Here the task is to find which thickness of a film with (001) faces gives Pt (fcc) a mean nearest-neighbour distance of 2.7082 Å, within 0.0020 Å, and r2SCAN+SOC calculations in the unnamed plane-wave code do the work. What we have to work with is a fixed set of settings, namely 3.9, 5.9, 7.9 and 9.9 Å.

First we try 9.9 Å. That gives 2.7539 Å. The first run lay at the limit of the available settings, and its value is too high. Of the settings left, 5.9 Å is taken next. The result is 2.7413 Å. That moved the right way but not far enough, so we go further, to 3.9 Å, and get 2.7090 Å. That is within the tolerance of the target, so the search stops here.

If you want the whole sequence at a glance, every run so far is in the table below, in the order it was made.

| thickness (Å) | mean nearest-neighbour distance (Å) |
|---|---|
| 9.9 | 2.7539 |
| 5.9 | 2.7413 |
| 3.9 | 2.7090 |